My question here is simple: what pressure brings the band gap of SeS2 (C2) to 1.67 eV, give or take 0.04 eV? To find out, I ran G0W0@PBE calculations in ABINIT 10.8.3. The structures themselves come from an earlier relaxation with PBE+D3(BJ). I could only run the calculations at 0, 1, 2 and 4 GPa, so the answer has to come from those settings.

The first calculation, at 0 GPa, comes out at 2.17 eV.

At the edge of the available range, the first setting gives a value above the target. The search is thus restricted to one side. Setting 1 GPa is tried next and yields 1.91 eV.

Drawing a straight line through the last two results, I expect the target near 1.9 GPa. I ran the closest available setting, 2 GPa, and got 1.69 eV.

That is close enough to the target of 1.67 eV, so the search ends after three runs.